### A search over the biaxial strain in the (001) plane for a wanted volume per atom of CS2 (P4_2/mnm)

At which biaxial strain in the (001) plane does the volume per atom of CS2 (P4_2/mnm) reach 31.51 Å³, within 0.04 Å³? This is answered by calculations with HSE06+D3 in VASP. Calculations are available only at the following settings: 0, +0.75, +1.5 and +2.25 %.

The first run, at 0 %, gives 30.91 Å³. The present result is too low, and stretching a crystal usually gives it more volume. This points to +1.5 % as the next setting. There the value comes out at 31.50 Å³. That is within the tolerance, and no further run is needed.